## Matching a required longitudinal speed of sound within a set of crystals that contain germanium

The aim is to find, among 13 crystals that contain germanium, one with a longitudinal speed of sound of 2.08 km/s to within 0.20 km/s. I compute the longitudinal speed of sound for one candidate at a time using PBE in the unnamed code.

For each candidate, earlier calculations provide the volume per atom, which I list below.

```
candidate     structure  volume per atom (Å³)
HfWSiGe            Pmmm                 16.59
ZrHfGe2O8           I-4                 10.70
Li7Ge2             Cmmm                 15.15
HfGeO4           P2_1/c                 11.25
GeSe2             I-42d                 29.63
La3ScGe3          P-6m2                 28.87
BaSr2MgGe2O8      P-3m1                 14.37
SiGe           wurtzite                 21.92
AlRu4Ge3          Im-3m                 13.78
Cs4TiGeCl12        R-3m                 33.07
Hf5GeN8              Pm                 15.60
Ge7Sn             P-43m                 25.43
SiGeN2O            P2_1                 13.20
```

For crystals that contain germanium, earlier results indicate that the longitudinal speed of sound is mostly lower where the volume per atom is larger. This guides my choice.

A first calculation for La3ScGe3 yields 4.04 km/s. The value lies above the target, so I select Cs4TiGeCl12, with a larger volume per atom of 33.07 Å³. I find 2.19 km/s. This crystal is the one sought, as its value is close enough to 2.08 km/s to meet the tolerance.